This entry searches for the biaxial strain in the (001) plane at which Cu3AuSn4 (C2) has a strain normal to the plane of -0.54 %, within 0.10 %. All runs use LDA in the unnamed code. Runs are available only at -1, -0.5, +0.5 and +1 %.

The search starts at -1 %. The result is 1.02 %. The value is too high, and a crystal that is stretched in a plane usually gets thinner across it. So -0.5 % comes next. It gives 0.51 %. The last two runs, joined by a straight line, point to about +0.53 %. The closest available setting is +0.5 %, which gives -0.48 %. This meets the target of -0.54 %. No further runs.